Biaxial strain in the (100) plane as a means of setting the Fermi velocity of KTiSeO (Pmm2)

The question taken up next concerns KTiSeO (Pmm2): which biaxial strain in the (100) plane gives it a Fermi velocity of 1.91 ×10⁵ m/s, to within 0.01 ×10⁵ m/s? It is settled by calculations with PBE in VASP. The structures used here are those obtained from a preceding relaxation with PBEsol. Calculations are available at -1.5, -0.75, 0, +0.75 and +1.5 % and at no other settings.

The first run, at 0 %, gives 1.89 ×10⁵ m/s.

This is too low. Since a single run does not show in which direction to move, a second run is made at +0.75 %. It gives 1.92 ×10⁵ m/s.

This lies within the tolerance of the target, and the search ends after two runs.

Between the calculated points, interpolation gives about +0.500 % as the setting for exactly 1.91 ×10⁵ m/s.